Adjusting strain along [0001] under uniaxial stress to reach a target basal-plane lattice thermal conductivity at 300 K for SiC (P6_3mc)

Goal: a basal-plane lattice thermal conductivity at 300 K of 410.2 W/(m K) for SiC (P6_3mc), within 3.0 W/(m K), by adjusting the strain along [0001] under uniaxial stress. All runs use PBEsol in VASP 6.6.1. The workflow only runs at a fixed set of settings, so I can choose among -0.8, 0, +0.8 and +1.6 % and no other values.

Starting at +1.6 %, I get 370.0 W/(m K). Run one was made at the extreme setting and fell short of the target. With the remaining settings all on one side, +0.8 % came next. Its result was 390.9 W/(m K). A straight line through the last two runs reaches the target at about +0.06 %. The nearest available setting is 0 %, which gives 408.3 W/(m K). That is within the tolerance, so the search stops here.

Below is the full list of runs described above, from first to last.

<table>
<tr><th>strain (%)</th><th>basal-plane lattice thermal conductivity at 300 K (W/(m K))</th></tr>
<tr><td>1.6</td><td>370.0</td></tr>
<tr><td>0.8</td><td>390.9</td></tr>
<tr><td>0</td><td>408.3</td></tr>
</table>